### Screening crystals that contain thorium for a target density of states near the Fermi level

This memo reports a search among 12 crystals that contain thorium for one with a density of states near the Fermi level of 0.67 states/eV per atom, to within 0.04 states/eV per atom. Candidates are calculated one after another with r2SCAN+D3(BJ)-ATM using the unnamed code.

Known values of the volume per atom, from earlier calculations, are as follows.

\begin{tabular}{lrr}
\hline
candidate & structure & volume per atom (Å³) \\
\hline
ThGaSi & I-4m2 & 21.16 \\
ThLuAl6 & P-6m2 & 19.76 \\
ThCu2Si2 & I4/mmm & 16.35 \\
ThSb & CsCl type & 28.48 \\
ThP & CsCl type & 22.24 \\
ThSn & CsCl type & 28.84 \\
ThBi & CsCl type & 30.16 \\
Th2Tl & I4/mcm & 30.85 \\
ThAs & CsCl type & 24.03 \\
Th2Al & I4/mcm & 27.84 \\
Th2Ag & I4/mcm & 27.65 \\
Th2In & I4/mcm & 30.41 \\
\hline
\end{tabular}

Guided by earlier results for crystals that contain thorium, where a larger volume per atom mostly came with a higher density of states near the Fermi level, the search picks candidates accordingly.

1. Starting with ThP gives a density of states near the Fermi level of 0.72 states/eV per atom.
2. Next, ThGaSi, picked for its smaller volume per atom of 21.16 Å³ because the last value was too high. It returns 0.65 states/eV per atom.

The crystal meets the requirement, so no further candidates are checked. Total: two runs.